This entry records a search among 12 crystals of four elements for one with an effective hole mass of 1.04 mₑ, within 0.05 mₑ. Candidates are calculated one after another with LDA, using SIESTA. The geometries come from an earlier relaxation with r2SCAN. Earlier calculations give the following band gap for the candidates:

```
candidate	band gap (eV)
Al4SbAs2P (R3m)	0.457
Al4GaP4N (Imm2)	0.511
ScAl3B4N8 (Pm)	2.307
Al2GaInO6 (Cm)	2.078
ZrHfN2O (Cm)	1.693
Y2Al3BN6 (Cm)	2.006
Ga4In4AsP7 (Pm)	0.765
HfSi3PbO9 (P-6c2)	3.552
Zn2Pb2SeS3 (P3m1)	0.644
Sr2ScNbO6 (P4/mmm)	0.707
Mg2TiSiO6 (R3)	3.376
BaZrAl2O6 (R32)	3.015
```

Candidates are picked using a trend seen in earlier results for crystals of four elements, where a larger band gap mostly goes with a larger effective hole mass.

First, HfSi3PbO9 is calculated: 1.14 mₑ.

The value is above the target. The next candidate has a smaller band gap: Mg2TiSiO6, at 3.376 eV, which gives 1.60 mₑ.

Contrary to the rule of thumb, Mg2TiSiO6 takes the value further from the target. Evidently the band gap is not the only factor. As the result is too high, the search moves to a smaller band gap, choosing BaZrAl2O6 (3.015 eV). This gives 1.02 mₑ.

That matches the target of 1.04 mₑ, and the search stops after three runs.